## In-plane Young's modulus of C (single layer) as a function of share of C replaced by Si

Problem: at which share of C replaced by Si does the in-plane Young's modulus of C (single layer) reach 58.06 N/m, within 0.30 N/m? Calculations with GFN1-xTB in tblite answer this. Runs can be carried out at 0, 37.5, 87.5 and 100 % and at no other setting.

The search begins at 37.5 %, where the value is 150.56 N/m. Too high. To find the direction, a second run follows at 100 %, with the result 57.33 N/m. The target lies between the results at 37.5 % and 100 %, so the next run is at 87.5 %, between the two. It gives 58.14 N/m. The tolerance is met, so no further run is needed. An exact value of 58.06 N/m corresponds, by interpolation, to about 88.7 %.